# Target transverse strain of SiGe2Sn3N8 (Pm): determination of the strain along [100] under uniaxial stress

At which strain along [100] under uniaxial stress does the transverse strain of SiGe2Sn3N8 (Pm) reach 0.213 %, within 0.040 %? Calculations with PBE in VASP 6.6.1 answer this. The choice of setting is restricted to -1.5, -0.75, +0.75 and +1.5 %.

Starting at +1.5 % gives -0.390 %. With the value too low and given that a crystal that is stretched in one direction usually shrinks across it, the next run uses +0.75 %. It gives -0.198 %. A linear estimate from the last two runs puts the target near -0.86 %. The closest setting available is -0.75 %, which gives 0.213 %. The target 0.213 % is met within the tolerance, which ends the search after three runs.